Finding the strain along [010] under uniaxial stress at which GeSe (Pnma) reaches a chosen transverse strain

This part asks at which strain along [010] under uniaxial stress the transverse strain of GeSe (Pnma) comes to 0.8 %, with a tolerance of 0.1 %. To answer this, calculations were run with r2SCAN+rVV10 in VASP 6.6.1. Only a fixed set of settings is available for the runs, namely -1.5, -0.75, +0.75 and +1.5 %.

The value at +0.75 %, the first setting tried, is -0.4 %. At this stage the value is too low. Since a crystal that is stretched in one direction usually shrinks across it, the search moved to -1.5 %, and the calculation there gave 0.8 %. This meets the target of 0.8 % within the tolerance, and the search ends.